For Mg5Zn2O7 (C2/m), the question is which strain along [010] under uniaxial stress gives a density of 4.536 g/cm³, with a tolerance of 0.005 g/cm³. The runs use rigid-ion Morse in LAMMPS. Calculations are available only at 0, +1.5, +3 and +4.5 %.

The search begins at 0 %, which gives 4.601 g/cm³. The value found up to this point is too high. Stretching a crystal usually lowers its density, so the search moves to +1.5 %, where the result is 4.568 g/cm³. Drawing a straight line through the last two results puts the target near +3.0 %. The run is made at +3 %, the nearest available setting, and gives 4.533 g/cm³. The target is reached within the tolerance, and the search finishes here.

For reference, the runs are summarized below in the order in which they were performed.

```
strain (%)  density (g/cm³)
0                     4.601
1.5                   4.568
3                     4.533
```